## Searching among crystals of space group R3m that contain sulfur for a set value of mean nearest-neighbour distance

The question is which of 13 crystals of space group R3m that contain sulfur has a mean nearest-neighbour distance of 2.66 Å, within 0.02 Å. The mean nearest-neighbour distance is calculated one candidate at a time with r2SCAN in VASP 6.6.1.

Each candidate's mean atomic mass is already known. The table below shows these values.

| candidate | mean atomic mass (u) |
|---|---|
| KNbS3 | 46 |
| VCu3SeS3 | 52 |
| Cd2SnPb2S5 | 92 |
| HfSn3Se4S4 | 82 |
| MgAlGaS4 | 36 |
| MgZnCd2S4 | 55 |
| CuSiAsS | 50 |
| HgS | 116 |
| GeSnSeS | 76 |
| Zn3CdHgS5 | 67 |
| CdSnSeS | 86 |
| CdPb4Te4S | 148 |
| SnTeS | 93 |

Among crystals of space group R3m that contain sulfur, a higher mean atomic mass mostly goes with a larger mean nearest-neighbour distance. The search uses this rule to choose the next candidate.

1. First, MgAlGaS4 is calculated. The result is 2.33 Å.
2. The target is higher than this result. A candidate with a higher mean atomic mass is therefore chosen. GeSnSeS, at 76 u, gives 2.67 Å.

This crystal fulfils the target of 2.66 Å. The search is complete.